### Screening of point defects in crystals that contain nitrogen for change in volume per atom

Which of 10 point defects in crystals that contain nitrogen has a change in volume per atom of 0.729 %, within 0.060 %? The change in volume per atom is calculated for one candidate at a time with PET-MAD-S 1.6 in UPET.

The table lists the distance to the site's neighbours of each candidate as obtained in earlier calculations.

```
candidate  crystal structure                                                               defect  mean distance to neighbours (Å)
Hf4CN3                 Pm-3m                                           Zr-doped, cell of 32 atoms                            2.310
Zr2Hf2CN3               R-3m                                                              16.7% O                            2.373
NbMo3C2N2               P3m1  P-doped, +1.2% biaxial strain in the (0001) plane, cell of 32 atoms                            2.367
HfTi3N2               Pmn2_1                                                              12.5% C                            2.157
YSc2N3                  C2/c                                                              5.56% C                            2.328
MgHf2IN3              P4/mmm                                           Cu-doped, cell of 28 atoms                            2.280
Mg2MoN2Cl              P-6m2                                            W-doped, cell of 24 atoms                            2.201
Nb4WCN4                 P3m1                                            S-doped, cell of 40 atoms                            2.346
HfWN2                    P-6                                                             16.7% Mo                            2.018
TaW2N3                 P-6m2                                            F-doped, cell of 24 atoms                            2.428
```

The choice is guided by earlier results for point defects in crystals that contain nitrogen, in which the change in volume per atom is mostly larger where the distance to the site's neighbours is larger.

HfWN2 with 16.7% Mo is taken first and gives −0.080 %.

To raise the result, HfTi3N2 with 12.5% C, with a larger distance to the site's neighbours of 2.157 Å, is calculated next: 0.675 %.

It is thus the crystal sought, found after two runs.